Here the question was which of 12 crystals that contain germanium reaches a minimum direct gap of 3.6 eV, to within 0.1 eV. The candidates were done one after another with PBE+rVV10L in VASP. The table below gives the mean atomic mass of each candidate, which was known in advance.

| candidate | structure | mean atomic mass (u) |
|---|---|---|
| ZrHfSiGeO8 | I-4m2 | 41.54 |
| Si2GeSnO8 | Cmm2 | 31.29 |
| SiGe | zinc blende | 50.36 |
| Ge2N2O | Cmc2_1 | 37.85 |
| Ge3N4 | I-43d | 39.13 |
| GeSn3O8 | C2/m | 46.40 |
| SiGeO4 | F-43m | 27.45 |
| ZnGeO3 | R-3 | 37.20 |
| Ge2CO6 | C2 | 28.14 |
| SiGe | Ama2 | 50.36 |
| Zr3GeO8 | C2/m | 39.52 |
| Si5Ge3 | P3m1 | 44.79 |

For crystals that contain germanium, earlier results suggest a trend: the mean atomic mass and the minimum direct gap tend to move in opposite directions, so those with a higher mean atomic mass mostly have a smaller minimum direct gap. This guides which one to pick.

The search begins with ZnGeO3. Its minimum direct gap is 2.2 eV. The value is too low. Going to a lower mean atomic mass leads to Ge2CO6 at 28.14 u, which gives 3.6 eV. This crystal is the answer, since its result is within the tolerance of the target.